Finding the biaxial strain in the (001) plane that gives GaAl3N4 (P-43m) a chosen mean nearest-neighbour distance

The question here is at which biaxial strain in the (001) plane the mean nearest-neighbour distance of GaAl3N4 (P-43m) reaches 1.9106 Å, within 0.0010 Å. We answer it with WC calculations in Quantum ESPRESSO 7.5. The choice is limited to -2, -1, 0, +1 and +2 %. Runs at other settings are not possible.

At 0 %, the first calculation gives 1.9047 Å. The result so far is too low, and stretching a crystal usually moves its atoms apart. On that basis the search continues with +1 %, which returns 1.9103 Å. Since this is within the tolerance, we stop here.